The target is a mean nearest-neighbour distance of 2.5112 Å for NbP (I4_1md), to within 0.0004 Å. Runs with PET-OMAD-S in UPET at different values of the share of Nb replaced by Ta are used to locate it. We were able to run the calculations at 0, 25, 50, 75 and 100 %, and at no other settings.

The first run, at 100 %, gives 2.5098 Å.

Since the value from the first run is too low and that run already used the end of the range, every remaining candidate lies on one side. The next candidate, 75 %, gives 2.5111 Å. This lies within the tolerance, which completes the search.